Which of 10 crystals that contain tellurium has a mean nearest-neighbour distance of 3.16 Å, within 0.02 Å? The mean nearest-neighbour distance is calculated with PET-OMAD-S in UPET 0.3.1 for one candidate at a time. The mean atomic mass of each candidate is already known and is listed below.

```
candidate     structure  mean atomic mass (u)
CdSnTeSe           P3m1                   109
Cd2Hg2Te2SeS       Pmm2                   124
Mg2Zn2Te3Se         R3m                    80
Zn5CdTe3Se3          Cm                    88
CdCu2GeTe4          I-4                   103
MgZnHg3Te5         Imm2                   133
Cd6HgTe7            R3m                   126
Pb2TeS           P4/mmm                   144
NbCu3Te4          I-42m                    99
Pb2TeSe            Pmma                   155
```

Among crystals that contain tellurium, a higher mean atomic mass has mostly gone together with a larger mean nearest-neighbour distance in earlier results, and the choice of candidates follows this trend.

The search starts with Pb2TeS, which gives 3.10 Å. To raise the value, a crystal with a higher mean atomic mass is needed. Pb2TeSe, with 155 u, gives 3.16 Å. It is thus the crystal that was looked for.